**Pressure as a means of setting the electronic permittivity of Si2GeN4 (Pm)**

Using the unnamed code and PBE, a series of runs was performed on Si2GeN4 (Pm) to locate the pressure at which its electronic permittivity equals 4.448 within 0.007. Calculations are available only at 0, 5, 10 and 20 GPa.

The search begins at 20 GPa, where the result is 4.427. The value from the first run, taken at an end of the range, was too low. Since the search cannot go further in that direction, it proceeds to 10 GPa, where the value is 4.464. Between the adjacent settings 10 GPa and 20 GPa, the results bracket the target of 4.448, yet both lie outside the tolerance. The best available choice is therefore 10 GPa, which gives 4.464. By linear interpolation, the target corresponds to about 14.3 GPa.